We search 10 crystals of space group P3m1 for a minimum direct gap of 0.86 eV, within 0.06 eV, calculating one candidate at a time with SCAN in VASP 6.6.1. Structural relaxation was done separately, with PBEsol, before these calculations. The table below gives the known mean atomic mass of every candidate.

\begin{tabular}{lr}
\hline
candidate & mean atomic mass (u) \\
\hline
ScAlGaN3 & 30.61 \\
GeSn2Te2Se & 107.37 \\
Si5Ge & 35.51 \\
Si5Ge7 & 54.07 \\
Zn5PbS6 & 60.54 \\
Al2SbP & 51.67 \\
BaSnCO & 71.01 \\
Si11Ge & 31.80 \\
ZnCd3Se4 & 89.81 \\
Ga5InN6 & 45.62 \\
\hline
\end{tabular}

The choice is guided by earlier results for crystals of space group P3m1, in which a higher mean atomic mass mostly coincides with a smaller minimum direct gap.

1. A first calculation for ScAlGaN3 gives 2.50 eV.
2. The result exceeds the target. The next candidate therefore has a higher mean atomic mass: ZnCd3Se4 (89.81 u), which gives 1.09 eV.
3. Joining the last two results by a straight line gives about 99.47 u as the mean atomic mass for the target. GeSn2Te2Se, with 107.37 u, is nearest among those left and gives 0.22 eV.

For the target of 0.86 eV, the computed values and the search rule place the required mean atomic mass between 89.81 u and 107.37 u. No remaining candidate has mean atomic mass in this range, so the search was stopped after three runs. The nearest value obtained was 1.09 eV, for ZnCd3Se4.